Using SevenNet-0 in SevenNet 0.13.0, we calculate the formation energy of 11 crystals that contain lead one at a time until one lies within 0.0800 eV/atom of -0.3963 eV/atom. Previous calculations provide the volume per atom of each candidate. The table lists them.

```
candidate   structure  volume per atom (Å³)
ZrTi2PbO6      P4/mmm                  12.0
TaPb2BiO6      P4/mmm                  15.7
SiSnPb2O6         R-3                  12.0
HfCd2PbO6        I4/m                  13.7
HgPtPb4          I422                  27.2
ScTaPb2O6       Fm-3m                  13.8
BaHf2PbO6        Pmm2                  14.7
LaTaPb2O6       Fm-3m                  16.5
Rh3Pb2S2         R-3m                  19.7
Zr2TiPb3O9       Amm2                  14.5
CdPbO3            R-3                  14.7
```

Within crystals that contain lead, earlier results show that the formation energy is mostly higher when the volume per atom is larger. Candidates are chosen with this in mind. For HgPtPb4, the first candidate, the calculation gives -0.0103 eV/atom. We need a lower value and therefore a smaller volume per atom. The next candidate, Rh3Pb2S2 (19.7 Å³), yields -0.3848 eV/atom. The result matches the target of -0.3963 eV/atom, so this is the crystal sought. The search ends after two runs.